I tried to determine the biaxial strain in the (001) plane at which Al2Ru (Fddd) reaches a maximum zone-centre phonon frequency without LO shift of 480.45 cm⁻¹, allowing a deviation of 0.70 cm⁻¹. All runs were done with r2SCAN in the unnamed code. The settings available to me were -3, -2, -1 and 0 %, and no others.

At 0 %, where I began, the value came out as 476.35 cm⁻¹. Since I had started at one end of the range and the result was too low, I could only move in one direction. I chose -1 % next, and it gave 480.82 cm⁻¹. Because this result is within the tolerance of the target, I did not need any further runs.